The task: find the biaxial strain in the (001) plane at which BaPd2Sb2 (P4/mmm) has a volume per atom of 24.976 Å³, within 0.050 Å³. We use PBEsol in VASP 6.6.1 for each run. Keep the available settings in mind. They are -2, -1, 0, +1 and +2 %, and nothing in between.

Our first setting is 0 %. It gives 24.664 Å³. With the value too low, we look to what we know: stretching a crystal usually gives it more volume. This points to +1 %, which gives 24.955 Å³. That falls within the tolerance. We are done after two runs.